Finding the biaxial strain in the (001) plane that gives Si5GeC4 (I-4) a chosen volume per atom

The aim was to find the biaxial strain in the (001) plane that brings the volume per atom of Si5GeC4 (I-4) to 12.384 Å³, within 0.020 Å³. I calculated it with PBE in Quantum ESPRESSO. My runs can be set up at -1, -0.5, 0, +0.5 and +1 % and nowhere else.

A first calculation at −1 % gives 12.049 Å³. So far the value is too low. Since stretching a crystal usually gives it more volume, I moved to 0 %, which gives 12.215 Å³. The linear estimate from the last two runs is about +1.02 %. I used +1 %, the nearest setting available, and it gives 12.378 Å³. The result meets the target of 12.384 Å³ within the tolerance, so the search ends after three runs.